**Selecting among crystals of space group Cmmm that contain oxygen by maximum atomic spin moment**

We search 11 crystals of space group Cmmm that contain oxygen for a maximum atomic spin moment of 1.85 μB, allowing 0.10 μB. One candidate at a time is calculated with r2SCAN in VASP. The structures used here come from an earlier relaxation with PBEsol. From earlier calculations, the candidates have the following densities of states near the Fermi level:

| candidate | DOS within 0.2 eV of the Fermi level (states/eV per atom) |
|---|---|
| BaMn3O4 | 0.3 |
| MnCrO4 | 0.2 |
| BaFe3O4 | 0.4 |
| NbCrO4 | 0.0 |
| VSeO | 0.3 |
| TiVO4 | 0.4 |
| VCrO4 | 0.3 |
| MnWO4 | 0.2 |
| BaCu3O4 | 0.4 |
| VTeO | 0.5 |
| BaCo3O4 | 0.6 |

The choice of candidate rests on a trend from earlier results for crystals of space group Cmmm that contain oxygen. Those with a higher density of states near the Fermi level mostly show a smaller maximum atomic spin moment. We start with BaMn3O4 and obtain 3.92 μB. The value exceeds the target. A crystal with a higher density of states near the Fermi level is next, BaCo3O4 with 0.6 states/eV per atom, and it gives 1.70 μB. Too low, so we move to a lower density of states near the Fermi level. For VTeO, with 0.5 states/eV per atom, the result is 1.85 μB. This is the crystal sought. It was found after three runs.